# Matching a wanted formation energy within crystals that contain beryllium

I searched 15 crystals that contain beryllium for a formation energy of -0.70 eV/atom, with a tolerance of 0.10 eV/atom, calculating one candidate at a time with SevenNet-l3i5 in SevenNet 0.13.0.

The table below lists the mean nearest-neighbour distance of every candidate, as known from earlier calculations.

```
candidate,structure,mean nearest-neighbour distance (Å)
ZnBeS2,I-42d,2.18
LiBeAs,P4/nmm,2.45
ZnBeSe2,I-42d,2.31
BePbS2,R-3m,2.54
BeCd5Se3S3,P3m1,2.51
BeAu4O6,R-3m,1.99
NaBeAs,P6_3/mmc,2.53
Mn3BeSe4,P-43m,2.40
LaScBe2O5,Cc,1.75
LiBeCuIr,F-43m,2.43
BeGeAs2,R3m,2.32
MgBe3O4,P3m1,1.66
MgBe3O4,Cm,1.68
ZnBe2Cl6,C222,2.06
ZnBe2Br6,C222,2.24
```

I chose the next candidate using a trend from earlier results: for crystals that contain beryllium, a larger mean nearest-neighbour distance mostly means a higher formation energy. The first candidate is ZnBe2Cl6, and its formation energy comes out as -1.27 eV/atom. That is too low. The next candidate has a larger mean nearest-neighbour distance. It is ZnBe2Br6, at 2.24 Å, and it gives -0.98 eV/atom. The straight line through the last two points hits the target around a mean nearest-neighbour distance of 2.41 Å. Mn3BeSe4 is closest among the rest, with 2.40 Å, and gives -0.48 eV/atom. A linear estimate from the last two results gives a mean nearest-neighbour distance of roughly 2.33 Å, so I went with BeGeAs2 (2.32 Å), the closest left, and got -0.15 eV/atom. That result for BeGeAs2 goes against the trend, so the mean nearest-neighbour distance alone doesn't decide it. I continued from this point. Since the value is too high, the next choice is ZnBeSe2, whose mean nearest-neighbour distance is smaller at 2.31 Å. The result is -0.76 eV/atom. This is the one, and the search ends here.